**Finding a crystal with a wanted Debye temperature among crystals of three elements**

We want to find, among 12 crystals of three elements, one with a Debye temperature of 423.29 K give or take 20.00 K. Each candidate is calculated in turn using UPET 0.3.1 with PET-OMat-S. Here is the mean nearest-neighbour distance for each candidate, as found in earlier calculations.

```
candidate  structure  mean nearest-neighbour distance (Å)
CrMoN2         P-3m1                                 2.08
NbNiGe        P6_3mc                                 2.49
AlIn2Sb3        P3m1                                 2.78
Al3Co2Ag        P2/m                                 2.48
ScInN2          Pmmn                                 2.26
Ag2AuIr         Pmm2                                 2.81
CoAgAs4       P2_1/c                                 2.39
PdPtSn8         C222                                 2.83
Mg5HgS6         P3m1                                 2.48
NaLiCl2       P4/mmm                                 2.73
CaRu4Sb12       Im-3                                 2.69
LiAlS2          P3m1                                 2.24
```

Among crystals of three elements, a larger mean nearest-neighbour distance has mostly gone with a lower Debye temperature in earlier results, and the search uses this to choose candidates. The first candidate is PdPtSn8, and its Debye temperature comes out at 180.70 K. That is too low, so we move to a crystal with a smaller mean nearest-neighbour distance: Al3Co2Ag, at 2.48 Å. It gives 428.94 K. This is the crystal we were looking for, and the search ends here.